Which of the crystals of space group P3m1 that contain phosphorus has the Young's modulus I want?

Among 14 crystals of space group P3m1 that contain phosphorus I want to find one with a Young's modulus of 45.1 GPa, within 9.0 GPa. The Young's modulus is computed with PET-OMat-S in UPET 0.3.1 for one candidate after another.

From earlier calculations I already know the formation energy of each candidate:

| candidate | formation energy (eV/atom) |
|---|---|
| In6SbAs4P | −0.19 |
| Al3In3As5P | −0.34 |
| Al3Ga3Sb5P | −0.15 |
| AlInP2 | −0.40 |
| Ga3AsPN | −0.17 |
| Ga2InP3 | −0.33 |
| CaGeP2 | −0.24 |
| Al6Sb3As2P | −0.28 |
| GaAlP2 | −0.52 |
| TaWMoP3 | −0.66 |
| TiTaMoP3 | −0.88 |
| AlGa2SbP2 | −0.31 |
| Al5GaAs3P3 | −0.52 |
| In3Bi2P | 0.02 |

Among crystals of space group P3m1 that contain phosphorus, a higher formation energy has mostly gone with a lower Young's modulus in earlier results, so I let that steer the search. Starting with TiTaMoP3, I get 270.8 GPa. Too high, then. I move to Al6Sb3As2P, whose formation energy is higher at −0.28 eV/atom, and get 81.5 GPa. Since the value lies above the target, I choose a crystal with a higher formation energy. This is In6SbAs4P (−0.19 eV/atom), which gives 60.7 GPa. From a linear estimate based on the last two results, the target should lie near a formation energy of −0.12 eV/atom. The closest remaining candidate is Al3Ga3Sb5P (−0.15 eV/atom). It gives 70.5 GPa. Contrary to what the rule of thumb suggests, Al3Ga3Sb5P is further from the target than before. The formation energy alone does not settle the matter, so I go on. Since the value lies above the target, I choose a crystal with a higher formation energy. This is In3Bi2P (0.02 eV/atom), which gives 40.9 GPa. This is near enough to 45.1 GPa, and I take this crystal as the one sought.